## On the strain along [0001] under uniaxial stress required for a given minimum direct gap of CdZnS2 (R3m)

At what strain along [0001] under uniaxial stress does the minimum direct gap of CdZnS2 (R3m) reach 1.472 eV, to within 0.004 eV? This question is addressed here by calculations with PBEsol in SIESTA. The set of settings at which calculations were possible is limited to -2.4, -1.6, -0.8 and 0 %.

The starting point is 0 %, for which the calculation returns 1.443 eV. A value that is too low at an extreme setting leaves only one direction open. Accordingly, -0.8 % was examined next, and it gave 1.474 eV. The target is thus reached within the tolerance, and the search ends here.